For AlP (zinc blende), we look for the share of Al replaced by In at which the density comes to 3.08 g/cm³, within 0.10 g/cm³. Each run is a calculation with PBEsol in GPAW. Calculations are available only at the following settings: 0, 25, 50, 75 and 100 %.

A first run at 100 % yields 4.79 g/cm³. Since the first run already sat at one end of the range of settings and its value was too high, the remaining candidates all lie on one side of it. Of these, 50 % comes next, and it gives 3.72 g/cm³. A linear estimate from the last two runs puts the target at about 20 %. The nearest setting we can use is 25 %, and it gives 3.07 g/cm³. That is close enough to 3.08 g/cm³, and the search stops after three runs.